Task: find the biaxial strain in the (0001) plane that brings the density of SnC (wurtzite) to 6.481 g/cm³. The result may deviate by 0.010 g/cm³. We compute with optB88-vdW in SIESTA. Only the following settings can be computed: -0.75, 0, +0.75 and +1.5 %.

The first run is at 0 %. It gives 6.396 g/cm³. The value so far is too low. We know that stretching a crystal usually lowers its density. The next setting is therefore −0.75 %. It gives 6.479 g/cm³. This is within the tolerance. The search ends.